We ask at which pressure the density of Fe2Ni (I4/mmm) reaches 8.317 g/cm³, within 0.010 g/cm³. PBE calculations in VASP answer this. Calculations are available only at 0, 1.5, 3 and 4.5 GPa.

The search begins at 0 GPa, with a result of 8.247 g/cm³. Because pressure raises the density, a result that is too low points to 3 GPa. That setting gives 8.393 g/cm³. A straight line through the last two points meets the target near 1.4 GPa. We take 1.5 GPa, the nearest setting, which gives 8.322 g/cm³. This is within the tolerance of the target, so the search stops.